## Search over strain along [001] under uniaxial stress for the minimum direct gap of BiClO (P4/nmm)

BiClO (P4/nmm), minimum direct gap. Want 2.79 eV, within 0.02 eV. Will scan strain along [001] under uniaxial stress. LDA calculations in SIESTA. The available settings are -2, -1, 0, +1 and +2 %. Nothing in between can be run.

First calculation at +1 % gives 2.71 eV. Value too low so far. Direction unknown, so tried 0 %. Got 2.63 eV. From a straight line through the last two results: about +2.0 %. Nearest setting, +2 %, gives 2.79 eV. The result is within the tolerance. The search is finished after three runs.

Here are the runs in the order they were done.

```
strain (%)  minimum direct gap (eV)
1                              2.71
0                              2.63
2                              2.79
```